## Li4Fe3MoP4 (Amm2): finding the biaxial strain in the (100) plane that gives a chosen density

I looked for the biaxial strain in the (100) plane at which the density of Li4Fe3MoP4 (Amm2) hits 4.238 g/cm³ (tolerance 0.008 g/cm³), using PBE in VASP. Runs are only available at -3, -2, -1 and 0 %.

First run at 0 %, result 4.072 g/cm³. Stretching a crystal usually lowers its density. With the current value too low, that points to -2 %, and the run there gives 4.180 g/cm³. A straight line through the last two runs reaches the target at about -3.1 %. The nearest available setting is -3 %, which gives 4.236 g/cm³. This is within the tolerance, and the search is done.